The question here is at which biaxial strain in the (001) plane the strain normal to the plane of Co4RuSi10 (Immm) reaches −2.0 %, within 0.2 %, and we answer it with PBE calculations in the unnamed code. Because runs can only be done at -1.5, -0.75, +0.75 and +1.5 %, the question has to be settled at one of these settings.

The first run, at −1.5 %, gives 1.6 %. Our current value is too high. Physics points the way here: a crystal that is stretched in a plane usually gets thinner across it. Following that, we moved to −0.75 % and obtained 0.8 %. A straight line through the last two runs reaches the target at about +1.87 %. The nearest available setting is +1.5 %, and it gives −1.9 %. This lies within the tolerance of the target, so the search ends here, after three runs.